The question is which biaxial strain in the (001) plane brings the mean nearest-neighbour distance of TiWSi2 (Pmm2) to 2.615 Å within 0.002 Å. I calculate this with PBEsol in GPAW. Only the settings -1, 0, +1 and +2 % can be calculated here.

The first run, at 0 %, gives 2.600 Å. The value so far is too low. Since stretching a crystal usually moves its atoms apart, I moved to +2 %, which gave 2.626 Å.

A straight line through the last two runs reaches the target at about +1.2 %. The nearest available setting is +1 %, which gives 2.614 Å. It meets the target of 2.615 Å within the tolerance, so I made no further runs.